Which share of Sc replaced by Y gives the target lattice parameter c for Sc2InN3 (P4/mmm)

Using the unnamed code with PBEsol, I looked for the share of Sc replaced by Y at which the lattice parameter c of Sc2InN3 (P4/mmm) came to 14.12 Å, allowing a deviation of 0.03 Å. Only the settings 0, 12.5, 62.5, 87.5 and 100 % were available for runs, so I could not check anything in between.

At 12.5 %, the first result was 13.78 Å. Too low, and one point was not enough to know the direction. A second run at 87.5 % gave 14.29 Å.

A straight line through the last two runs reached the target at about 62 %. The nearest available setting was 62.5 %, which gave 14.10 Å. The result was within the tolerance, which ended the search after three runs.